The formation energy of crystals that contain potassium and a search for a target value

Here the question is which of 8 crystals that contain potassium has a formation energy of -0.8146 eV/atom, within 0.0600 eV/atom. To answer it, I calculate the formation energy with PBE in GPAW 26.7.0, one crystal at a time. For every candidate I already know the mean atomic mass, as the following table shows.

```
candidate           structure  mean atomic mass (u)
Cs3KAg2BiSb                Pm                123.04
KNaPdF4                  Fmm2                 34.93
KInSe2                  I-42d                 77.97
KNiF3        cubic perovskite                 30.96
K2GaAuI6               P4/mmm                110.63
KScSn2O6               P4/mmm                 41.75
K2OsBrCl5                I4mm                 58.40
K2Se5              P2_12_12_1                 67.58
```

Earlier results on crystals that contain potassium link a higher mean atomic mass to a higher formation energy in most cases, and I rely on that when picking candidates.

1. My first calculation is for KNiF3, and it gives -2.1892 eV/atom.
2. Since the value is too low, I choose a crystal with a higher mean atomic mass, namely K2GaAuI6 at 110.63 u. Its result is -0.8276 eV/atom.

With this crystal I have found the one with -0.8146 eV/atom, after two runs in all.